Question: which of 16 crystals that contain indium has a minimum direct gap of 0.40 eV, within 0.10 eV? The minimum direct gap is calculated for one candidate at a time, with WC in Quantum ESPRESSO 7.5. Relaxation of the structures was done separately, with PBEsol, before the runs listed here.

Candidates with their known mean atomic mass:

```
candidate    structure  mean atomic mass (u)
Y2Sc2InN5          R3m                 45.26
Na2InH4ClO4     P4/nmm                 22.02
InGaZnO4           R3m                 44.85
In2HgSe4           I-4                106.59
In2O3             R-3c                 55.53
ScAl2InO6           R3                 30.97
Al2Ga3InN6          Cm                 38.50
Sc2InN3          I-4m2                 41.13
Y3AlIn2N6         P31m                 50.62
Sc3InO6             R3                 34.57
ScAlIn2O6          R-3                 39.76
GaInN2            R-3m                 53.14
LiInO2        I4_1/amd                 38.44
MgGaInO4           R3m                 38.98
Sc2GaInO6        P-3m1                 37.04
InS               Pnnm                 73.44
```

Earlier results for crystals that contain indium show that those with a higher mean atomic mass mostly have a smaller minimum direct gap. This guides the choice.

Starting with ScAl2InO6, the minimum direct gap comes out at 3.75 eV. Since the value is too high, a crystal with a higher mean atomic mass is chosen next. This is In2HgSe4, with 106.59 u, and it gives 0.46 eV. That matches. Search done after two runs.